Picking a crystal from crystals that contain oxygen by its minimum direct gap

In this example we had 11 crystals that contain oxygen and wanted to find one with a minimum direct gap of 3.12 eV, within 0.20 eV. We calculated the minimum direct gap with HSE06@PBE in GPAW 26.7.0, one candidate at a time. The structures used here came from an earlier relaxation with PBE.

The mean atomic mass of each candidate was known beforehand and is listed below.

```
candidate	mean atomic mass (u)
SnO2 (R32)	50.2
SnTeO4 (Cmmm)	51.7
Ba2SrO3 (P-3m1)	68.4
SiO2 (Pbcn)	20.0
NbNO (P2_1/c)	41.0
Mg2HfSiO6 (R3)	35.1
CaBHO3 (P2_1/c)	16.6
InGaZnO4 (Imma)	44.8
SrZnTeO (Cmcm)	74.1
Ba2LaNbO6 (Amm2)	60.2
Li16Ta2N8O (R-3)	22.3
```

Among crystals that contain oxygen, a higher mean atomic mass had mostly gone together with a smaller minimum direct gap in earlier results. This pattern helped us decide which candidate to try.

As the first candidate we took SnTeO4. The result was 2.64 eV. Since the value was too low, the next candidate needed a lower mean atomic mass. We took InGaZnO4 (44.8 u), which gave 2.98 eV. Its result fell within the tolerance of the target, and we ended the search after two runs.